For AlBN2 (R3m), the biaxial strain in the (0001) plane is varied until the mean nearest-neighbour distance reaches 1.6362 Å, within 0.0010 Å. Each value comes from TPSS in VASP. Runs are restricted to -2, -1, 0, +1 and +2 %, and no other settings can be requested.

At 0 %, the calculation gives 1.6489 Å. So far the result is too high. It is known that stretching a crystal usually moves its atoms apart, so -2 % is the next setting to try. It gives 1.6367 Å. The result lies within the tolerance, and the search ends after two runs.